## Biaxial strain in the (0001) plane required for a specified in-plane stress in In2TeC (R3m)

Target: an in-plane stress of -1.3 GPa for In2TeC (R3m), tolerance 0.3 GPa. Variable: biaxial strain in the (0001) plane. Calculations: PBEsol in GPAW 26.7.0. The accessible settings are limited to -2, -1, +1 and +2 %.

At -2 %, the first result is -3.1 GPa. Status: too low. Because more stretching needs more tensile stress, the search moves to -1 %, which yields -1.5 GPa. The target of -1.3 GPa is met within tolerance, and the search stops here.